The question is which strain along [0001] under uniaxial stress brings the density of TiSnSe4 (P3m1) to 5.852 g/cm³, within 0.005 g/cm³. Calculations with LDA in GPAW 26.7.0 answer it. The set of possible settings is limited to 0, +0.75, +1.5 and +2.25 %.

First setting: +2.25 %. Result: 5.816 g/cm³. The value so far is too low. It is known that stretching a crystal usually lowers its density. This points to +1.5 %. The run there gave 5.853 g/cm³. The search is done. The setting +1.5 % gives 5.853 g/cm³, which meets the target.